# Screening crystals that contain magnesium for a target transverse speed of sound

I search 14 crystals that contain magnesium for a transverse speed of sound of 2.727 km/s, within 0.090 km/s. Each candidate gets its own PBEsol calculation in VASP 6.6.1.

Each candidate's mean atomic mass, already known beforehand, is in the table below.

| candidate | structure | mean atomic mass (u) |
|---|---|---|
| MgZnAl2Ga2O8 | Imm2 | 29.36 |
| Mg3Te2Se | Immm | 67.85 |
| Mg2AlAgS4 | I-42m | 38.96 |
| YMg | P-6m2 | 56.61 |
| Na4Mg2Se3S | Fmm2 | 40.95 |
| MgTeO4 | Cmcm | 35.98 |
| MgPbSe2 | P4/mmm | 97.36 |
| LiMgF3 | cubic perovskite | 17.65 |
| Mg4SeO3 | Pm-3m | 28.02 |
| MgZn2CdS4 | Amm2 | 49.46 |
| Mg2Pt3O8 | R-3m | 58.60 |
| MgZn3Si4O12 | C2 | 26.24 |
| K2Mg2SbP | P4mm | 46.59 |
| MgCu3O4 | Pm-3m | 34.87 |

Among crystals that contain magnesium, a higher mean atomic mass mostly goes with a lower transverse speed of sound, according to earlier results. That guides which candidate I try.

For MgZnAl2Ga2O8, the first candidate, the transverse speed of sound comes out at 4.304 km/s.

Too high, so I move to a higher mean atomic mass. Mg2Pt3O8 has 58.60 u and comes out at 2.277 km/s.

The linear estimate from the last two results points to a mean atomic mass of about 52.11 u. MgZn2CdS4 is nearest among those left, with 49.46 u, and comes out at 2.500 km/s.

A straight line through the last two results puts the target at a mean atomic mass of about 40.16 u. Of the crystals left, Na4Mg2Se3S comes nearest (40.95 u), and it gives 2.065 km/s.

Na4Mg2Se3S goes the wrong way, contrary to the rule of thumb. The mean atomic mass alone does not decide the result. Since the result lies below the target, I pick MgTeO4, whose mean atomic mass is lower at 35.98 u. It gives 2.689 km/s.

That is within the tolerance, so this is the crystal the search was for.